For TaReSi4 (C2/m), the thickness of a film with (100) faces is varied until the density of states near the Fermi level equals 0.56 states/eV per atom within 0.03 states/eV per atom. All runs use PBE in VASP 6.6.1. Runs are restricted to the settings 4, 7.9, 11.9 and 15.8 Å.

A first run at 11.9 Å gives 0.44 states/eV per atom. Too low. Since one run does not show which way to go, 15.8 Å is tried next and gives 0.37 states/eV per atom. The last step went the wrong way. On the other side, 7.9 Å gives 0.57 states/eV per atom. This result lies within the tolerance, so no further runs are needed. Total: three runs.